So here's the problem: for MnGaNiPt (F-43m), what pressure gives a volume per atom of 13.367 Å³, to within 0.040 Å³? We'll work it out with PET-OMat-S calculations in UPET. Runs exist for 0, 4, 8 and 12 GPa. Those are the only settings we can pick from.

Starting at 0 GPa, the result is 13.716 Å³. The current value is too high. It is known that pressure lowers the volume per atom. Following that, the next setting is 8 GPa, with a result of 13.098 Å³. A straight line through the last two results hits the target at roughly 4.5 GPa. The nearest setting to that is 4 GPa, which gives 13.392 Å³. That is within the tolerance, so the search ends here, after three runs.